GaAs (zinc blende): vary biaxial strain in the (001) plane until the maximum zone-centre phonon frequency without LO shift is 268.9 cm⁻¹ (tolerance 1.0 cm⁻¹). Calculated with PBEsol using VASP 6.6.1. Runs are available only at -3, -1.5, 0, +1.5 and +3 %.

First run at 0 % gives 263.2 cm⁻¹. To see which way to go from a value that is too low, run at -3 %. It gives 275.0 cm⁻¹. Estimate by straight line: -1.4 %. Next run at -1.5 %: 269.0 cm⁻¹. That meets the tolerance. No further runs needed.